Which biaxial strain in the (001) plane brings the strain normal to the plane of ZnIn2Se4 (I-4) to 2.0 %? We accept results within 0.2 %. Each run is done with SIESTA 5.4.2 at the PBEsol level. Runs can be done at -2, -1, +1 and +2 % and nowhere else. Any answer has to come from one of these settings.

We start at +2 %. The result is -2.3 %.

The search stands at a value that is too low. It is known that a crystal that is stretched in a plane usually gets thinner across it. Following that, the next setting is +1 %. It gives -1.2 %.

From a linear estimate, the target lies at about -1.9 %. We pick -2 %, the nearest available setting, and get 2.1 %.

The result falls within the tolerance. The search is done, with three runs in total.

The runs above are summed up in the next table. Rows follow the order of the runs.

<table>
<tr><th>strain (%)</th><th>normal strain (%)</th></tr>
<tr><td>2</td><td>-2.3</td></tr>
<tr><td>1</td><td>-1.2</td></tr>
<tr><td>-2</td><td>2.1</td></tr>
</table>